For Al2GaInSb4 (Pm), the share of Sb replaced by As is changed until the formation energy is -0.1265 eV/atom, within 0.0070 eV/atom. All runs are done with PBEsol in VASP. Only the values 0, 25, 50 and 75 % can be sampled in the calculations.

The search begins at 75 %, which gives -0.2235 eV/atom.

Run one used the outermost setting, and the value came out too low. The remaining settings are all on one side. The search moved to 50 %. This run gave -0.1720 eV/atom.

A linear estimate from the last two runs puts the target near 28 %. The closest setting is 25 %. It gives -0.1311 eV/atom.

This value is close enough to the target. The search is complete after three runs.

For reference, every run is listed below in the order it was made.

```
share replaced (%)  formation energy (eV/atom)
75                                     -0.2235
50                                     -0.1720
25                                     -0.1311
```